Which crystal has a density of states near the Fermi level of 0.630 states/eV per atom, within 0.020 states/eV per atom? There are 11 crystals that contain niobium to choose from. We calculate the density of states near the Fermi level for one at a time, with PBEsol in CP2K 2026.2.

Each candidate's mean nearest-neighbour distance is known from earlier calculations and is shown in the table.

| candidate | structure | mean nearest-neighbour distance (Å) |
|---|---|---|
| Nb2AsP | Imm2 | 2.556 |
| TiNbN2 | P4/mmm | 2.154 |
| NbAlCuRu | Pmmm | 2.626 |
| TiNbSi4 | Amm2 | 2.511 |
| Nb3Os | Pm-3n | 2.631 |
| HfNb3N4 | P-6m2 | 2.206 |
| ScNbSn4 | I422 | 2.949 |
| YNbPt2 | Amm2 | 2.760 |
| Nb3CN2 | Immm | 2.176 |
| NbIr6W | P-6m2 | 2.709 |
| NbW2Si6 | C2/m | 2.629 |

For crystals that contain niobium, earlier results link the two properties: a larger mean nearest-neighbour distance mostly comes with a higher density of states near the Fermi level. This tells us which candidate to try.

Start with Nb2AsP. Its density of states near the Fermi level is 0.184 states/eV per atom. The value is below the target. The next candidate should have a larger mean nearest-neighbour distance. We take ScNbSn4, whose mean nearest-neighbour distance is 2.949 Å. The result is 0.736 states/eV per atom. This is too high. So we pick a crystal with a smaller mean nearest-neighbour distance: YNbPt2, with 2.760 Å. It gives 0.635 states/eV per atom. This matches the target of 0.630 states/eV per atom, so this crystal is the answer.